The task was to determine at which share of Mg replaced by Cd Mg4SiSnO8 (F-43m) has a lattice parameter a of 8.64 Å to within 0.03 Å. I answered it with SevenNet-0 runs in SevenNet 0.13.0. I can only run calculations at the following settings: 0, 25, 50, 75 and 100 %.

I began with a run at 75 %, which gave 8.94 Å. The value is above the target. To find the direction, I tried 25 %, which gave 8.62 Å. The result lies within the tolerance of the target, so no further runs are needed.